Which of 10 crystals that contain indium reaches a band gap of 2.18 eV, to within 0.20 eV? Candidates are calculated in turn with HSE06+D3(BJ) in the unnamed code. All structures were first relaxed with PBEsol and then used for these calculations.

Each candidate comes with a known mean atomic mass, listed here.

| candidate | mean atomic mass (u) |
|---|---|
| Sc3InN4 (C2/m) | 38.2 |
| Al3InN4 (C2/m) | 31.5 |
| In5SbAs2P2 (Imm2) | 90.8 |
| Sc3InN4 (R-3m) | 38.2 |
| InN (wurtzite) | 64.4 |
| Al5InN6 (P31m) | 27.8 |
| Sc4InN5 (C2/m) | 36.5 |
| ScInN2 (P3m1) | 46.9 |
| Sc3Ga2InN6 (Cm) | 39.4 |
| GaIn3Sb3N (Pmm2) | 99.2 |

The choice is guided by earlier results for crystals that contain indium: in these, a higher mean atomic mass mostly comes with a smaller band gap. First, GaIn3Sb3N is calculated, giving a band gap of 0.00 eV. The next candidate, InN, has a lower mean atomic mass of 64.4 u, chosen because the last result was too low. Its result is 0.71 eV. This is too low, so a crystal with a lower mean atomic mass is next: Sc3Ga2InN6, with 39.4 u. It gives 2.56 eV. The last two results, taken along a straight line, suggest a mean atomic mass of roughly 44.5 u. Among the candidates left, ScInN2 with 46.9 u is the closest match and gives 2.20 eV. With this result the crystal sought is found, and no further candidates are examined.